A crystal with a set mean nearest-neighbour distance among crystals of space group I-4m2

13 crystals of space group I-4m2 are candidates. Target mean nearest-neighbour distance: 2.938 Å, within 0.040 Å. Each is calculated in turn with PBE in GPAW 26.7.0. Candidates and their known mean atomic mass:

```
candidate,mean atomic mass (u)
ScTaSi2O8,34
Al2GaSb3,81
Si2Ge,43
AlGa2As2N,55
Si4SnC5,29
SnBi2Te2S2,122
Ga2GeTe4,103
CoNiCuMo,69
MgZn2Te3,90
GeBi2Te4,143
Ga3SbP2,65
ScInGeTe4,106
MnFePd2,81
```

For crystals of space group I-4m2, earlier results link a higher mean atomic mass mostly to a larger mean nearest-neighbour distance, which guides the next choice. First candidate: MnFePd2, mean nearest-neighbour distance 2.663 Å. The value lies below the target, and a candidate with a higher mean atomic mass is taken: ScInGeTe4 (106 u), which gives 2.945 Å. This crystal meets the target of 2.938 Å within tolerance. Search ends.